We wish to determine the strain along [0001] under uniaxial stress that brings the mean nearest-neighbour distance of MgCo6P4 (P-6m2) to 2.249 Å, to within 0.001 Å. The calculations are made in GPAW with r2SCAN. The calculations can be carried out only at the following settings: -1, 0, +1 and +2 %.

Our starting point is 0 %, which gives 2.258 Å. So far the result is too high. To find out which direction lowers it, we try -1 % and obtain 2.262 Å. Assuming a straight line through the two most recent points, we expect the target at about +2.2 %. The run at +2 %, the nearest available setting, gives 2.249 Å. The result meets the target of 2.249 Å within the tolerance, and no further runs are needed.

The table below lists all the runs described above, in the order in which they were carried out.

| strain (%) | mean nearest-neighbour distance (Å) |
|---|---|
| 0 | 2.258 |
| -1 | 2.262 |
| 2 | 2.249 |